# Which of the crystals of space group P-6m2 has the desired phonon-limited resistivity at 300 K?

Out of 10 crystals of space group P-6m2, we look for a crystal whose phonon-limited resistivity at 300 K comes to 14 μΩ cm, allowing 1 μΩ cm. Its phonon-limited resistivity at 300 K is computed candidate by candidate with r2SCAN in the unnamed code.

Earlier calculations give the Fermi velocity of each candidate, and these values are listed in the table below.

| candidate | mean Fermi velocity (×10⁵ m/s) |
|---|---|
| BaAlGa | 3.344 |
| HfAlC2 | 4.127 |
| HfTiN2 | 4.985 |
| LaAlGa | 4.923 |
| PtRu3 | 5.211 |
| Zn3Pt | 8.033 |
| Mo2BAs | 4.380 |
| LaAlSi | 4.380 |
| RhRu3 | 5.677 |
| ZrHfC2 | 6.272 |

Earlier results for crystals of space group P-6m2 show that those with a higher Fermi velocity mostly have a lower phonon-limited resistivity at 300 K. This trend guides the choice of which candidate to try next.

Taking BaAlGa first, we obtain 75 μΩ cm.

Since the value lies above the target, we turn to a crystal with a higher Fermi velocity, namely ZrHfC2 with 6.272 ×10⁵ m/s, and obtain 16 μΩ cm.

Being above the target, the result points toward a higher Fermi velocity, so we calculate Zn3Pt (8.033 ×10⁵ m/s) and find 9 μΩ cm.

At this point the search comes to an end without finding the crystal it was after. Both the guiding rule and the earlier results indicate a Fermi velocity between 6.272 ×10⁵ m/s and 8.033 ×10⁵ m/s, but among the candidates not yet tried there is none whose Fermi velocity lies between these bounds. The closest of the computed values was that of ZrHfC2, namely 16 μΩ cm.